Using PBE in VASP, we look for the biaxial strain in the (010) plane at which Sr2MgB2O6 (C2/m) reaches an effective electron mass of 0.458 mₑ, allowing a deviation of 0.004 mₑ. It is worth keeping in mind that the runs are limited to a fixed set of settings, namely -1.5, -0.75, 0, +0.75 and +1.5 %.

The search begins at +0.75 %, where the value is 0.470 mₑ.
This value lies above the target. One run alone does not tell us in which direction to go, so we try 0 % next and obtain 0.487 mₑ.
The linear estimate from the last two runs is about +1.28 %. The nearest available setting is +1.5 %, and there the value is 0.461 mₑ.
The result therefore meets the target of 0.458 mₑ within the tolerance, and we end the search.